Searching among crystals of space group P4/mmm for a particular transverse speed of sound

Which of 13 crystals of space group P4/mmm has a transverse speed of sound of 2.1 km/s, within 0.1 km/s? I calculated the transverse speed of sound with MACE-MPA-0 in MACE 0.3.16, one candidate at a time. Here is the mean atomic mass of each candidate, known in advance:

```
candidate	mean atomic mass (u)
Mg2TaPt3	135.8
LiAgO	43.6
InCu6Sn	76.9
RbHf2InO6	65.3
Ga2Fe	65.1
Al3Cu	36.1
GaInAs2	83.6
AlCdNi6C2	51.6
HfNbC2	73.9
Sr2GaAgO4	52.1
NiIrSn4	121.0
AgRh3	104.2
LiMgH2	8.3
```

For crystals of space group P4/mmm, earlier results show a clear tendency: a higher mean atomic mass mostly comes with a lower transverse speed of sound. I let this guide the choice. First up is NiIrSn4, with a transverse speed of sound of 1.7 km/s. Since the value is too low, I chose GaInAs2, with a mean atomic mass of 83.6 u, which is lower. The result is 2.1 km/s. This is the crystal I was looking for, and the search ends after two runs.